## Finding the biaxial strain in the (0001) plane that gives LiNb2AgO6 (R3) the wanted volume per atom

For LiNb2AgO6 (R3), I look for the biaxial strain in the (0001) plane that brings the volume per atom to 12.887 Å³, with a tolerance of 0.030 Å³. Each run is a PBE calculation in VASP 6.6.1. I can only run the calculation at the following settings: 0, +1.2, +2.4 and +3.6 %.

A run at +2.4 % comes first, and it yields 13.082 Å³. My result is too high at this point. Since stretching a crystal usually gives it more volume, the next setting should be +1.2 %. It gives 12.890 Å³. This is within the tolerance, so the search ends here.